## Finding the biaxial strain in the (001) plane at which Y2O3 (Ia-3) reaches a chosen minimum direct gap

Calculations with r2SCAN in GPAW are used to find out which biaxial strain in the (001) plane brings the minimum direct gap of Y2O3 (Ia-3) to 4.605 eV, to within 0.010 eV. Only a fixed set of settings is available for the runs, namely -1.2, 0, +1.2 and +2.4 %.

A first run is made at 0 %, and it gives 4.705 eV.

This is higher than the target. To see which direction helps, a second run is made at +1.2 %, with a result of 4.607 eV.

This meets the target of 4.605 eV within the tolerance, and the search ends.